## The share of Sn replaced by Zr at which SnO2 (C2/m) attains a prescribed mean nearest-neighbour distance

We determine the share of Sn replaced by Zr for which the mean nearest-neighbour distance of SnO2 (C2/m) comes to 2.0555 Å, within 0.0040 Å, by a sequence of calculations with rigid-ion Morse in LAMMPS 22 Jul 2025. At settings other than 0, 25, 50, 75 and 100 %, no runs could be done.

A first run is made at 75 %. It gives 2.0276 Å. Being too low, the result calls for a change of setting whose direction is not yet known. The run at 25 % gives 1.9882 Å. The direction of the previous step is reversed, and the calculation at 100 % gives 2.0536 Å. Since this value satisfies the tolerance, the search terminates after three runs.